Among 9 sheets that contain selenium, we looked for an electron affinity of 5.247 eV to within 0.060 eV, calculating one candidate at a time with LAK in VASP. We did not relax the structures again. They had been relaxed earlier with r2SCAN+D3(BJ).

The band gap of each candidate was already known from earlier calculations and is listed below.

```
candidate                   form  band gap (eV)
ZrSeS               single layer          1.089
ZrSn3Se8            single layer          0.839
ZrPtSn2Se8              2 layers          0.863
Sb2Te2Se            single layer          0.924
Sn2Se3S                 2 layers          1.323
GaSe        parallel, Se over Se          2.548
W2TeSe3                 2 layers          1.394
Sb4Te5Se                2 layers          0.574
ZrHf4Se10           single layer          1.077
```

The choice followed earlier results for sheets that contain selenium, in which a larger band gap was mostly accompanied by a smaller electron affinity.

We started with Sn2Se3S, which gave 5.056 eV.

Too low. The next candidate, ZrSeS, had a smaller band gap of 1.089 eV and came out at 5.189 eV.

The result was within the tolerance, and the search ended with this crystal.